We want to find the biaxial strain in the (001) plane at which Al3Ga3In2N8 (Pm) has a volume per atom of 11.797 Å³, give or take 0.030 Å³. To find it, we run PET-OMat-S calculations in UPET. The available settings are limited to -3, -2, -1 and 0 %.

The first run, at 0 %, gives 12.342 Å³. Our current value is too high, and stretching a crystal usually gives it more volume. The search therefore moves to -2 %, which gives 11.969 Å³. From a straight line through the previous two runs, the estimate is about -2.9 %. The next run is at -3 %, as near to it as we can get, giving 11.781 Å³. This is close enough to the target, and no further runs are needed.